## Setting share of N replaced by P to reach a chosen density of states near the Fermi level in NbN (NiAs type)

At which share of N replaced by P does the density of states near the Fermi level of NbN (NiAs type) reach 0.25 states/eV per atom, within 0.01 states/eV per atom? This is determined here through PBE calculations in CP2K. Only the settings 0, 5.56, 12.5 and 25 % are accessible to the calculations.

The search begins at 25 %, which gives 0.40 states/eV per atom.

An extreme setting was used for the first run, and the resulting value exceeded the target. The remaining settings all lie on one side of it. Of these, 5.56 % came next and gave 0.25 states/eV per atom. With this result inside the tolerance, the search stops.